**Selecting, from crystals that contain aluminium, a crystal of given formation energy**

The aim is to identify which of 13 crystals that contain aluminium has a formation energy of −1.807 eV/atom, to within 0.070 eV/atom. The formation energy is calculated with r2SCAN in the unnamed plane-wave code, one candidate at a time.

The volume per atom of each candidate is known from earlier calculations and is listed in the following table.

```
candidate       structure  volume per atom (Å³)
Al5Mo3             P4/mmm                15.081
TiAl4Mo              Amm2                15.281
Sc7AlN8              Fmm2                12.953
Al2Ga4In2As5N3         Pm                18.849
Al3Pt5               Cmmm                14.554
Al7Ru                Cmmm                14.975
YAl2InN4            P-42m                13.361
Al2GaBSbAs5           R3m                22.809
TaAl            CsCl type                16.486
Al2Ga2Sb3As           R3m                27.485
Al4In3As4P3           R3m                24.061
Ba2AlOsS6           Fm-3m                21.563
Al2Ni               P-62m                13.106
```

As earlier results for crystals that contain aluminium show, those with a larger volume per atom mostly have a higher formation energy as well, and this relationship informs the order in which candidates are examined.

1. As the first candidate, TiAl4Mo is calculated, yielding a formation energy of −0.336 eV/atom.
2. To lower the result, a candidate with a smaller volume per atom is selected, namely Sc7AlN8 (12.953 Å³). It yields −1.965 eV/atom.
3. The straight line defined by the last two results reaches the target at a volume per atom of approximately 13.179 Å³. The next calculation is therefore made for Al2Ni, whose volume per atom of 13.106 Å³ is closest, and gives −0.446 eV/atom.

The search ends here without success. On the basis of the results so far and the rule that directed the search, the wanted crystal would have a volume per atom between 12.953 Å³ and 13.106 Å³. Among the candidates not yet tried, none lies in this interval. The closest value reached was Sc7AlN8's, −1.965 eV/atom.